The target is an elastic constant C11 of 399 GPa, within 10 GPa, among 15 crystals of space group P3m1. Each candidate's elastic constant C11 is calculated in turn with PET-OMAD-S in UPET 0.3.1. Below is the volume per atom of each candidate, taken from earlier calculations.

```
candidate    volume per atom (Å³)
SiGe4Sn8Pb3                31.692
Zn2CdTeSe2                 26.103
CuAuSnBi                   21.657
CaGeBH                     12.874
Ga3SbAs2                   24.600
Be3Cd3Se5S                 21.691
TiMoC                      12.273
Be5CdSe6                   18.533
CaAl2SiPb                  23.646
Cd2Hg2SeS3                 25.859
Zn2Cd2TeS3                 23.910
Zn2CdS3                    20.969
Si3GeSnC3                  13.911
Al2BSb3                    25.204
HfTaWN3                    10.551
```

In earlier results for crystals of space group P3m1, the elastic constant C11 was mostly lower where the volume per atom was larger. I took this as the guide for the search.

1. The first candidate is Zn2CdS3, with an elastic constant C11 of 108 GPa.
2. The value is too low, so a smaller volume per atom is needed. HfTaWN3, at 10.551 Å³, gives 467 GPa.
3. The last two results give a linear estimate of about 12.524 Å³ for the volume per atom. Among the remaining candidates, TiMoC is nearest at 12.273 Å³. It gives 394 GPa.

This is the crystal in question. The search is finished after three runs.